**Finding the biaxial strain in the (10-10) plane at which CuCSN (R3m) has the desired volume per atom**

For CuCSN (R3m), the biaxial strain in the (10-10) plane is sought at which the volume per atom equals 17.08 Å³ to within 0.02 Å³. The calculations use PET-OMat-S in UPET. Runs can be carried out at the following settings only: -3, -2, -1 and 0 %.

Starting at 0 %, the result is 17.51 Å³. The value obtained is too high. Physically, stretching a crystal usually gives it more volume. The search accordingly proceeds to −1 %, with a result of 17.37 Å³.

Drawing a straight line through the last two results places the target at about −3.1 %. The run is made at −3 %, the nearest setting, and gives 17.07 Å³. The result lies within the tolerance of the target value, so the search is complete after three runs.